Search among crystals that contain carbon for a specified minimum direct gap

This section describes a search among 11 crystals that contain carbon for a minimum direct gap of 1.264 eV (tolerance 0.100 eV). Candidates were calculated sequentially with PBEsol in Quantum ESPRESSO.

Earlier calculations provide the formation energy for every candidate. These values are collected in the following table.

```
candidate        structure  formation energy (eV/atom)
TiC                 P6_3mc                     -0.4907
AlCuC2O6               R-3                     -1.6168
Ti2CN4               P-3m1                     -0.9712
SiPbC2               P-4m2                      0.7412
K2La2SiC3O12            Pm                     -2.2687
HfSi2C3             P6_3mc                     -0.0827
HfSi7C8               P3m1                     -0.1833
MgCO3                 R-3c                     -2.1328
LiInC         half-Heusler                      0.3995
Si2CN4              P2_1/m                     -0.5705
Al2CS                 P3m1                     -0.4516
```

The choice of the next candidate draws on earlier results for crystals that contain carbon, in which a higher formation energy was mostly accompanied by a smaller minimum direct gap.

The first calculation, for HfSi2C3, yields a minimum direct gap of 0.908 eV. The result is under the target, so we moved to HfSi7C8, a crystal with a lower formation energy (-0.1833 eV/atom). Its value is 1.247 eV. This crystal meets the requirement, and no further candidates were examined.